### Biaxial strain in the (001) plane as a means of setting the volume per atom of Mo2N (I4_1/amd)

At which biaxial strain in the (001) plane does the volume per atom of Mo2N (I4_1/amd) come to 11.589 Å³, to within 0.040 Å³? Calculations with PET-OMAD-S in UPET are used to answer this. Calculations are available only at the following settings: -3, -1.5, 0, +1.5 and +3 %.

The first run, at −3 %, gives 11.391 Å³. So far the result is too low. It is known that stretching a crystal usually gives it more volume. The search therefore moves to 0 %, which yields 11.767 Å³.

A linear estimate based on the last two results places the target near −1.4 %. The closest setting that can be used is −1.5 %, and it yields 11.587 Å³. The deviation from the target is within the tolerance, and the search stops here.

Each of the preceding runs appears below, listed in the order of calculation.

```
strain (%),volume per atom (Å³)
-3,11.391
0,11.767
-1.5,11.587
```